**A crystal with a specified longitudinal speed of sound from among crystals of space group R3m**

The aim was to identify, among 13 crystals of space group R3m, a crystal whose longitudinal speed of sound is 5.4 km/s to within 0.1 km/s, with each candidate calculated in turn by PET-OMat-S in UPET. For each candidate, the table below gives the mean nearest-neighbour distance obtained in earlier calculations.

\begin{tabular}{lr}
\hline
candidate & mean nearest-neighbour distance (Å) \\
\hline
LiAuI2 & 2.7956 \\
Al2Co2Cu3 & 2.5329 \\
MgCoO2 & 1.9934 \\
YSc2In2N5 & 2.3132 \\
MgAlInO4 & 1.9610 \\
Co2NiRuSi8 & 2.3242 \\
NaLiMgMn3O8 & 1.9530 \\
ZrHf4CN4 & 2.2651 \\
Zr2W2C3 & 2.1959 \\
Hf2TaNbC2N2 & 2.2420 \\
Ga4In3Sb7 & 2.7379 \\
Ga4InSb4P & 2.6474 \\
VCu3Se3S & 2.2990 \\
\hline
\end{tabular}

The choice among the candidates is guided by earlier results for crystals of space group R3m, in which a larger mean nearest-neighbour distance mostly came with a lower longitudinal speed of sound. We began with MgCoO2, whose longitudinal speed of sound comes out as 6.7 km/s. As the result is too high, Hf2TaNbC2N2 was taken next because of its larger mean nearest-neighbour distance, 2.2420 Å, and it gives 6.2 km/s. On a linear estimate, the target should be met at a mean nearest-neighbour distance near 2.6398 Å. Ga4InSb4P, with a mean nearest-neighbour distance of 2.6474 Å, is the nearest of the remaining crystals and gives 3.9 km/s. A linear estimate from the last two results places the target near a mean nearest-neighbour distance of 2.3830 Å. The closest remaining candidate is Co2NiRuSi8, with 2.3242 Å. It gives 6.4 km/s. On a linear estimate from the two most recent results, the target corresponds to a mean nearest-neighbour distance near 2.4535 Å. The closest remaining candidate is Al2Co2Cu3, at 2.5329 Å. Its result is 5.4 km/s. Since this lies within the tolerance, this crystal is the one that was looked for, and five runs were needed in all.